Target: volume per atom of Ga3In3Se4S2 (Cm) equal to 26.06 Å³ ± 0.03 Å³, varying the strain along [100] under uniaxial stress. Method: rev-vdW-DF2, run in VASP 6.6.1. The set of permitted settings is restricted to -3, -2, -1 and 0 %.

The search begins at −3 %, where the value obtained is 25.90 Å³. The setting −1 % is chosen next, since the value so far is too low and stretching a crystal usually gives it more volume. The calculation at −1 % gives 26.26 Å³. Assuming a straight line through the last two results, the target lies near −2.1 %. The run is made at the closest available setting, −2 %, and gives 26.08 Å³. With this result the target of 26.06 Å³ is reached within the tolerance, and the search stops.